Calculations (PBEsol, VASP 6.6.1) are used to find at which strain along [1-100] under uniaxial stress the band gap of SiC (R3m) equals 1.59 eV, to within 0.02 eV. No settings other than -3, -2, -1 and 0 % can be run.

The first run is made at 0 %. Result: 1.74 eV.

-1 % was chosen next, because the first run, made at one end of the range, had given a value that was too high and left settings on only one side. It gave 1.60 eV.

This is within the tolerance, and the search ends.